# Finding the biaxial strain in the (0001) plane that gives BN (P-6m2) a chosen mean nearest-neighbour distance

The aim here is to find the biaxial strain in the (0001) plane that gives BN (P-6m2) a mean nearest-neighbour distance of 1.449 Å, within 0.002 Å. All runs use rev-vdW-DF2, in Quantum ESPRESSO 7.5. Runs are available only at -2.4, -1.6, -0.8 and 0 %.

Starting at -2.4 %, the value is 1.416 Å. So far the value is too low. It is known that stretching a crystal usually moves its atoms apart. The search therefore moves to -1.6 %, which gives 1.427 Å. A linear estimate from the last two runs puts the target near 0.00 %. The closest available setting is 0 %, which gives 1.450 Å. That is within the tolerance, so no further run is needed.

All runs described above are collected in the following table. They appear in the order of calculation.

| strain (%) | mean nearest-neighbour distance (Å) |
|---|---|
| -2.4 | 1.416 |
| -1.6 | 1.427 |
| 0 | 1.450 |